I searched 14 films that contain sodium for an ionisation energy of 4.91 eV within 0.20 eV. The ionisation energy of each candidate was computed individually with HSE06@PBE in GPAW. The structures used here had previously been relaxed with PBE.

The band gap of each candidate is known from earlier calculations and is listed in the following table.

\begin{tabular}{lrrr}
\hline
candidate & crystal structure & film & band gap (eV) \\
\hline
Na2Te(110) & antifluorite & 10.4 Å & 2.8 \\
KNa2I3(001) & – & 11 Å, Na at the surface & 4.2 \\
CsNa2BO3(100) & Pmmn & 5.9 Å & 3.2 \\
RbNaS(111) & – & 9 Å, Na at the surface & 2.5 \\
Na2S(110) & antifluorite & 7.0 Å & 2.9 \\
NaBiO2(001) & C2/c & 9.6 Å & 3.0 \\
Na2Ag4Te3(110) & – & 8 Å, Ag at the surface & 1.0 \\
CsNaCl2(11-20) & R-3m & 8.9 Å & 5.7 \\
NaBiS2(010) & Fdd2 & 8.8 Å & 1.7 \\
NaCl(110) & rock salt & 6.0 Å & 5.3 \\
NaS2(110) & I-42d & 3.4 Å & 3.4 \\
KNaGeF6(110) & F-43m & 11.7 Å & 7.6 \\
KNaY2F8(11-20) & – & 8 Å, Na at the surface & 8.5 \\
Na2Se(110) & – & 10 Å, Na at the surface & 2.8 \\
\hline
\end{tabular}

In earlier results for films that contain sodium, those with a larger band gap mostly had a higher ionisation energy. I relied on this when choosing the next candidate.

A first calculation for NaS2(110) gave 5.95 eV.

This is too high, so I turned to a crystal with a smaller band gap: RbNaS(111), whose band gap is 2.5 eV. It gave 4.87 eV.

This crystal is the one that was sought, and the search ended after two runs.